This search looks for the pressure that brings the lattice parameter a of CaSi (Cmcm) to 4.4443 Å (tolerance 0.0100 Å). Calculations use PBEsol in VASP. The available settings are limited to 0, 2, 4, 6 and 8 GPa, and the answer must be sought among these.

First run at 6 GPa: 4.3291 Å.
With the value too low and knowing that pressure usually shortens the lattice parameters, we step over to 2 GPa. That run gives 4.4222 Å.
The last step went the right way but not far enough, so we went on to 0 GPa. It gives 4.4766 Å.
Neither 0 GPa nor 2 GPa gets within the tolerance of the target, although 4.4443 Å lies between their results and the two settings are neighbours. The nearer one is 2 GPa, with 4.4222 Å. A straight line through both results crosses 4.4443 Å at about 1.2 GPa.